A search among films with (11-20) faces for a given surface energy

This search goes through 16 films with (11-20) faces to find one with a surface energy of 1.3 J/m² within 0.1 J/m². The calculations use MACE-MPA-0+D3(BJ) in MACE 0.3.16, one crystal at a time.

The following table lists the mean nearest-neighbour distance of each candidate, taken from earlier calculations.

```
candidate          crystal structure    film  mean nearest-neighbour distance (Å)
Li2TaNbO6(11-20)                 R-3   7.7 Å                                 1.94
InSb(11-20)                 wurtzite   4.7 Å                                 2.81
Al2SbAs(11-20)                  P3m1   6.3 Å                                 2.48
ScInO3(11-20)                   P3m1   6.7 Å                                 2.06
In2AsP(11-20)                   P3m1   4.3 Å                                 2.53
MgCdSeS(11-20)                  P3m1   8.3 Å                                 2.47
In3AsP2(11-20)                  P3m1   4.2 Å                                 2.53
GaAlN2(11-20)                   P3m1   6.3 Å                                 1.85
Al5As3P2(11-20)                  R3m   5.9 Å                                 2.37
Cd3Hg2SeS4(11-20)                R3m   4.2 Å                                 2.50
ZnTe(11-20)                 wurtzite   4.3 Å                                 2.61
ZnCdO2(11-20)                    R3m   3.4 Å                                 1.93
LaLuO3(11-20)                   P3m1   3.8 Å                                 2.15
MgZnTe2(11-20)                   R3m   8.8 Å                                 2.66
MgTiO3(11-20)                    R3c  10.1 Å                                 1.89
Al4GaSb4P(11-20)                 R3m   8.5 Å                                 2.55
```

The choice of candidates is guided by earlier results for films with (11-20) faces, in which a larger mean nearest-neighbour distance mostly came with a lower surface energy.

The first candidate is MgCdSeS(11-20), and its surface energy comes out as 0.5 J/m². That is below the target, so we choose ScInO3(11-20), whose mean nearest-neighbour distance of 2.06 Å is smaller. It gives 1.7 J/m². From a linear estimate through the last two results, the target lies near a mean nearest-neighbour distance of 2.20 Å. The closest remaining candidate is LaLuO3(11-20), at 2.15 Å, which gives 1.3 J/m². It matches the target of 1.3 J/m² within the tolerance, and the search stops after three runs.